Search for a target electron affinity among films with (010) faces

Calculations with PBE0@PBE in GPAW 26.7.0, made for one candidate at a time, are used to identify which of 11 films with (010) faces has an electron affinity of 0.8 eV, within 0.1 eV. The geometries come from an earlier relaxation with PBEsol. Values of the band gap, taken from earlier calculations, are shown for every candidate in the table.

\begin{tabular}{lrrr}
\hline
candidate & crystal structure & film & band gap (eV) \\
\hline
HfSiO4(010) & Cmmm & 6.5 Å & 4.7 \\
ZrHfO4(010) & Pmmn & 8.9 Å & 5.6 \\
AlGa2AsP2(010) & Cm & 5.9 Å & 1.7 \\
MgZnO2(010) & Cm & 6.5 Å & 4.6 \\
Rb2K3Cl5(010) & C2/m & 5.3 Å & 6.2 \\
InI(010) & Cmcm & 6.2 Å & 3.3 \\
Si2N2O(010) & Cmc2\_1 & 5.5 Å & 4.8 \\
CaH2(010) & Pnma & 5.3 Å & 4.7 \\
ZrO2(010) & Pnma & 5.1 Å & 6.0 \\
MgGeN2(010) & Pna2\_1 & 10.0 Å & 4.1 \\
Mg2SnO4(010) & Pbam & 9.8 Å & 5.4 \\
\hline
\end{tabular}

For films with (010) faces, earlier results indicate that the electron affinity is mostly smaller where the band gap is larger. This trend guides the choice. As a starting point, Si2N2O(010) is calculated, giving an electron affinity of 2.9 eV. The value is above the target. Moving to a larger band gap, the search turns to ZrO2(010) (6.0 eV), which gives 1.3 eV. Too high a result leads to Rb2K3Cl5(010), a candidate with a larger band gap (6.2 eV). The calculation gives 0.8 eV. Since its value falls within the tolerance, this crystal is the one sought.